# Screening crystals of space group Imm2 that contain sulfur by their density

We have 13 crystals of space group Imm2 that contain sulfur. We want one with a density of 3.5 g/cm³, give or take 0.2 g/cm³. Each candidate is calculated separately with PBEsol in GPAW.

Before starting, look at the mean atomic mass. The table gives it for all candidates.

| candidate | mean atomic mass (u) |
|---|---|
| Nb2PbS | 106.3 |
| Nb2GeS | 72.6 |
| Nb2SnS | 84.1 |
| Nb2P2SeS | 59.8 |
| Cs4SnTeS3 | 97.1 |
| ReSnTe2S2 | 104.0 |
| In4Cu4Se7S | 81.1 |
| Mg2Pb3SeS4 | 87.7 |
| Na3LiZn2S4 | 33.5 |
| Ga2S3 | 47.1 |
| Nb2SiS | 61.5 |
| MnCd2S3 | 62.7 |
| MgZn2S3 | 41.9 |

Earlier work on crystals of space group Imm2 that contain sulfur gives us a hint. If the mean atomic mass is higher, the density is mostly higher as well. We follow this hint when choosing.

First we calculate Nb2SiS. The result is 6.5 g/cm³. This result is too high. So we pick a crystal with a lower mean atomic mass. We choose Na3LiZn2S4, whose mean atomic mass is 33.5 u. It gives 2.9 g/cm³. A linear estimate from the last two results places the target near a mean atomic mass of 38.2 u. The closest remaining candidate is MgZn2S3, at 41.9 u, giving 3.4 g/cm³. So this crystal matches the target of 3.5 g/cm³. We can stop the search now.